Identifying a crystal with the required density of states near the Fermi level from among crystals that contain calcium

Which of 13 crystals that contain calcium has a density of states near the Fermi level of 0.671 states/eV per atom, within 0.010 states/eV per atom? Candidates are calculated one by one, using r2SCAN in GPAW.

For each candidate, the volume per atom from previous calculations is tabulated below.

<table>
<tr><th>candidate</th><th>volume per atom (Å³)</th></tr>
<tr><td>CaCu4As2 (R-3m)</td><td>15.993</td></tr>
<tr><td>CaCd (CsCl type)</td><td>27.777</td></tr>
<tr><td>CaPd2As2 (I4/mmm)</td><td>19.015</td></tr>
<tr><td>Ca2LiAl (Heusler)</td><td>27.708</td></tr>
<tr><td>CaNiO2 (P4/mmm)</td><td>11.347</td></tr>
<tr><td>CaP6 (Pm-3m)</td><td>27.529</td></tr>
<tr><td>CaTl3 (Cu3Au type)</td><td>27.860</td></tr>
<tr><td>CaTl2Sn (P4/mmm)</td><td>27.552</td></tr>
<tr><td>Ca3In (Fm-3m)</td><td>32.476</td></tr>
<tr><td>CaC6 (Pm-3m)</td><td>8.956</td></tr>
<tr><td>Ca2LiIn (Heusler)</td><td>28.712</td></tr>
<tr><td>Sr2CaN2 (I4/mmm)</td><td>22.379</td></tr>
<tr><td>SrCaTa2O6 (Imm2)</td><td>12.724</td></tr>
</table>

Past results for crystals that contain calcium suggest that a larger volume per atom mostly means a higher density of states near the Fermi level, and this is used to guide the search.

1. Starting with CaCu4As2, the density of states near the Fermi level comes out at 0.184 states/eV per atom.
2. Next comes Ca3In, chosen for its larger volume per atom of 32.476 Å³ because the last result was too low, and it yields 0.667 states/eV per atom.

This is the crystal sought, and the search ends after two runs.